We want to find the biaxial strain in the (001) plane at which NbSbO4 (Pna2_1) attains an in-plane stress of -1.568 GPa, to within 0.100 GPa. This is done with a series of calculations using r2SCAN in the unnamed code. Runs can be made at -1, -0.5, +0.5 and +1 %, but not at values in between or beyond these.

Starting at -0.5 %, we obtain -0.751 GPa. The result up to this point is too high. It is known that more stretching needs more tensile stress, so the setting has to be shifted accordingly, and with -1 % the calculation gives -1.606 GPa. Since this is within the tolerance, no further runs are needed, and the search ends after two runs.